For Cu2Te (P6/mmm), the density should reach 7.0 g/cm³, give or take 0.1 g/cm³. The setting varied is the pressure, and each run uses r2SCAN+rVV10 in the unnamed plane-wave code. Runs are available only at the following settings: 0, 0.7, 3, 5, 7.5 and 10 GPa.

The search starts at 5 GPa, which gives 7.2 g/cm³. At this point the value is too high. We know that pressure raises the density. Following that, the next choice is 3 GPa, and the result is 7.0 g/cm³. This result is close enough to the target of 7.0 g/cm³, and the search stops after two runs.